This section asks which biaxial strain in the (100) plane gives Li3PO4 (Pmn2_1) a band gap of 5.78 eV, within 0.01 eV. Each run is a PBE calculation in CP2K 2026.2. We can run calculations at -1.5, -0.75, 0, +0.75 and +1.5 %, and at no other settings.

At 0 %, the starting point, the result is 5.90 eV.

This is too high, and a single run does not show which way to go, so a second run follows at +0.75 %. It gives 5.85 eV.

A linear estimate from the last two results puts the target near +1.80 %. We therefore run at +1.5 %, the closest available setting, and obtain 5.78 eV.

The result falls within the tolerance, which completes the search in three runs.